Goal: a density of 4.45 g/cm³, within 0.20 g/cm³, among 14 crystals of space group R3m. Method PET-OMAD-S, program UPET, one crystal per run. Known mean atomic mass for all candidates:

<table>
<tr><th>candidate</th><th>mean atomic mass (u)</th></tr>
<tr><td>NiSnAs2</td><td>82</td></tr>
<tr><td>Cd2Hg2Te3Se</td><td>136</td></tr>
<tr><td>Ge5Sn2Pb3</td><td>122</td></tr>
<tr><td>Ga2In3Sb4N</td><td>98</td></tr>
<tr><td>Ga2In2Sb3P</td><td>96</td></tr>
<tr><td>Hg5Se4S</td><td>135</td></tr>
<tr><td>Be3CdSe3S</td><td>51</td></tr>
<tr><td>CdSnN2</td><td>65</td></tr>
<tr><td>AlIn4As5</td><td>86</td></tr>
<tr><td>Ti4PdPt3Si3Sn</td><td>91</td></tr>
<tr><td>Al7SbAs6</td><td>54</td></tr>
<tr><td>HfTaVC2</td><td>87</td></tr>
<tr><td>NiIrRu2Si8</td><td>56</td></tr>
<tr><td>Pb5Te2Se2S</td><td>148</td></tr>
</table>

Among crystals of space group R3m, those with a higher mean atomic mass have mostly had a higher density in earlier results, so the search uses mean atomic mass as a guide.

First candidate: Ge5Sn2Pb3. Density: 6.67 g/cm³. Above target. The next candidate, HfTaVC2, has a lower mean atomic mass of 87 u and returns 11.78 g/cm³. HfTaVC2 moved the result away from the target, against the rule of thumb. Mean atomic mass does not decide alone. Search continues. Since we are above the target, we move to a lower mean atomic mass. The candidate is Be3CdSe3S (51 u), and it gives 4.52 g/cm³. That meets the target of 4.45 g/cm³, so this crystal is the one looked for. Stopped after three runs.